Searching crystals of three elements for a target effective electron mass

The aim is to find, among 11 crystals of three elements, one with an effective electron mass of 0.35 mₑ (tolerance 0.02 mₑ). Candidates are calculated one by one using PBEsol in Quantum ESPRESSO.

The candidates and their minimum direct gaps, as obtained in earlier calculations, are as follows:

| candidate | minimum direct gap (eV) |
|---|---|
| MgMoN2 (P6_3/mmc) | 1.6 |
| Ga2BP3 (Imm2) | 1.0 |
| GaIn3O6 (R32) | 1.4 |
| SrIF (P6_3/mmc) | 3.6 |
| La2TiO5 (Pnma) | 3.6 |
| MgIr2O4 (spinel) | 1.0 |
| Al3GaSb4 (I-42m) | 1.0 |
| ScAuO2 (R-3m) | 1.8 |
| Al5GaN6 (P31m) | 3.7 |
| Cd5Se2S3 (I-4m2) | 0.7 |
| MgZn2O3 (I-4m2) | 1.4 |

The choice was guided by earlier results for crystals of three elements: where the minimum direct gap is larger, the effective electron mass is mostly larger as well. Starting with Cd5Se2S3, the calculated effective electron mass is 0.08 mₑ. To bring the value up, a candidate with a larger minimum direct gap is needed. GaIn3O6, whose minimum direct gap is 1.4 eV, gives 0.16 mₑ. With the result too low, the next choice is ScAuO2, which has a larger minimum direct gap (1.8 eV). The calculation gives 0.35 mₑ. That matches 0.35 mₑ closely enough, so the search stops after three runs.